To determine the biaxial strain in the (100) plane at which Sc3AlGa2N6 (Cm) attains a minimum direct gap of 2.369 eV, within 0.010 eV, a series of PBEsol calculations was carried out in VASP. The underlying structures are those obtained from an earlier relaxation with PBE. Calculations are available only at -0.8, 0, +0.8 and +1.6 %, so the search is confined to these settings.

The first calculation, at +0.8 %, gives 2.280 eV.

The value is too low, but the direction of the required change is not yet known. A calculation at +1.6 % gives 2.197 eV.

A linear estimate based on the two most recent runs places the target near -0.06 %, so the next calculation is made at 0 %, the closest available setting. It yields 2.373 eV.

This lies within the tolerance, and the search ended there.